Target longitudinal speed of sound: a search among crystals of space group R3c

Target: a longitudinal speed of sound of 6.276 km/s, within 0.300 km/s, among 10 crystals of space group R3c. Candidates are calculated sequentially with PET-OMat-S in UPET 0.3.1. The mean nearest-neighbour distance of each candidate is known from earlier calculations and is listed below.

| candidate | mean nearest-neighbour distance (Å) |
|---|---|
| Au3PS3 | 2.250 |
| ZrMnO3 | 2.074 |
| TiAlO3 | 1.916 |
| ScAlO3 | 1.928 |
| CoSnO3 | 2.063 |
| AlInS3 | 2.447 |
| ZnSiS3 | 2.303 |
| Ag3BiS3 | 2.463 |
| AlGaS3 | 2.404 |
| CrCoO3 | 1.936 |

Earlier results for crystals of space group R3c show that those with a larger mean nearest-neighbour distance mostly have a lower longitudinal speed of sound, and this guides the choice of the next candidate. The calculation for ZnSiS3, the first candidate, yields a longitudinal speed of sound of 5.763 km/s. The last result is short of the target, so the search moves to Au3PS3, which has a smaller mean nearest-neighbour distance (2.250 Å). It returns 2.314 km/s. The result for Au3PS3 moved away from the target, contrary to the rule of thumb, so the mean nearest-neighbour distance does not determine the outcome on its own. The search continues. As the value falls short of the target, a crystal with a smaller mean nearest-neighbour distance is chosen next. This is TiAlO3, at 1.916 Å, and the result is 8.600 km/s. A straight line through the last two results puts the target at a mean nearest-neighbour distance of about 2.039 Å. Of the remaining candidates, CoSnO3 comes closest (2.063 Å), and it gives 6.389 km/s. This is the crystal the search was looking for, so it ends here.